Selection from crystals of space group I4/mmm by mean nearest-neighbour distance

Which of 14 crystals of space group I4/mmm has a mean nearest-neighbour distance of 2.72 Å, within 0.03 Å? The mean nearest-neighbour distance is calculated for one candidate at a time with PBEsol in GPAW 26.7.0. The following table gives the known mean atomic mass of every candidate.

```json
[
  {"candidate": "Co", "mean atomic mass (u)": 58.93},
  {"candidate": "Sr4Sb2O", "mean atomic mass (u)": 87.14},
  {"candidate": "YNi2B2C", "mean atomic mass (u)": 39.99},
  {"candidate": "CsAgO", "mean atomic mass (u)": 85.59},
  {"candidate": "HfAl8Co4", "mean atomic mass (u)": 48.47},
  {"candidate": "BaSn2P2", "mean atomic mass (u)": 87.34},
  {"candidate": "LaCo2P2", "mean atomic mass (u)": 63.74},
  {"candidate": "YPd2Si2", "mean atomic mass (u)": 71.58},
  {"candidate": "Cu2Ag", "mean atomic mass (u)": 78.32},
  {"candidate": "Nb2V", "mean atomic mass (u)": 78.92},
  {"candidate": "Mn3Zn", "mean atomic mass (u)": 57.55},
  {"candidate": "Mg2CdO3", "mean atomic mass (u)": 34.84},
  {"candidate": "Be12Co", "mean atomic mass (u)": 12.85},
  {"candidate": "Al3Mo", "mean atomic mass (u)": 44.22}
]
```

In earlier results for crystals of space group I4/mmm, the mean nearest-neighbour distance is mostly larger when the mean atomic mass is higher. This is used to choose the next candidate.

1. The search starts with YPd2Si2, which gives 2.53 Å.
2. To bring the value up, Sr4Sb2O is taken next, with a higher mean atomic mass of 87.14 u. It gives 2.83 Å.
3. The straight line through the last two results reaches the target at a mean atomic mass of about 81.43 u, and Nb2V (78.92 u) is closest among those left. It gives 2.72 Å.

This crystal meets the criterion, so no further candidates are checked.